The question is at which pressure the lattice parameter a of InAuCl4 (C2/m) comes to 11.403 Å, within 0.030 Å. It is settled by PBE+D3(BJ) calculations run in VASP. We can run at 0, 0.5, 1 and 2 GPa, nothing in between.

At 0 GPa the result is 11.751 Å. Next run: 1 GPa, chosen because the value is too high and pressure usually shortens the lattice parameters. It gives 11.401 Å. This is within the tolerance, so the search ends.